## Search over biaxial strain in the (001) plane for a target volume per atom in LaMn2Ge2 (I4/mmm)

This search fixes the biaxial strain in the (001) plane for which LaMn2Ge2 (I4/mmm) reaches a volume per atom of 18.182 Å³, give or take 0.030 Å³. Calculations: MACE-MPA-0, MACE. The setup allows runs at -4.5, -3, -1.5 and 0 % and at no other settings.

At -1.5 % the calculation returns 18.414 Å³. We know that stretching a crystal usually gives it more volume. With the value too high, the next setting is -4.5 %, and it returns 18.018 Å³. The linear estimate from the last two runs points to -3.3 %. We run at -3 %, the closest setting we have, and get 18.183 Å³. This meets the target of 18.182 Å³, so no further runs are needed.